Out of 12 crystals of two elements, I looked for one with a minimum direct gap of 1.180 eV, within 0.200 eV. Each candidate was calculated in turn using PBE in the unnamed plane-wave code. The table below gives the mean atomic mass of every candidate, which was known beforehand.

| candidate | mean atomic mass (u) |
|---|---|
| HfS2 (P2_1/c) | 80.9 |
| HfO2 (P4_2/mnm) | 70.2 |
| TiO2 (C222_1) | 26.6 |
| ZnTe (wurtzite) | 96.5 |
| MgSe (R3m) | 51.6 |
| SiO2 (Imma) | 20.0 |
| Si7Ge5 (P3m1) | 46.6 |
| Ta2O5 (Cmmm) | 63.1 |
| SiO2 (P3_221) | 20.0 |
| TiO2 (P2_1/c) | 26.6 |
| HfO2 (Pca2_1) | 70.2 |
| Li2O (antifluorite) | 10.0 |

Earlier results for crystals of two elements show that those with a higher mean atomic mass mostly have a smaller minimum direct gap, and this was used to guide the choice of candidates.

1. The first candidate is HfO2 (Pca2_1), and its minimum direct gap comes out as 4.585 eV.
2. Since the result is too high, I moved to ZnTe, whose mean atomic mass is higher at 96.5 u, and this gives 1.099 eV.

Since this is within the tolerance, the search ended here with the crystal that was being looked for, having needed two runs.